Among 11 crystals of space group P4mm that contain germanium, I searched for one with a Debye temperature of 579 K, within 10 K. The calculations used MACE-MPA-0 in MACE 0.3.16, one candidate per run. I looked up the mean nearest-neighbour distance for each candidate in earlier calculations. The table below lists them.

```
candidate  mean nearest-neighbour distance (Å)
WSiGe                                   2.6244
CdCoNiGe                                2.5321
WMoSi2Ge2                               2.6181
MoSiGe                                  2.6290
W2Si3Ge                                 2.6069
VWSi2Ge2                                2.5802
NiRuSiGe                                2.4956
TiWSi2Ge2                               2.6570
Pt2SiGe                                 2.4773
VSiGe                                   2.5820
AlCoRuGe                                2.5238
```

Earlier results tell us something about crystals of space group P4mm that contain germanium. When the mean nearest-neighbour distance is larger, the Debye temperature is mostly higher too. I relied on that. The first candidate is VWSi2Ge2. Its Debye temperature comes out as 516 K. This falls short. WMoSi2Ge2 has a larger mean nearest-neighbour distance, 2.6181 Å, so I tried it next. It gives 544 K. That is too low. So the next candidate has a larger mean nearest-neighbour distance: MoSiGe, at 2.6290 Å. It gives 586 K. That matches the target of 579 K. The search ends with this crystal, after three runs.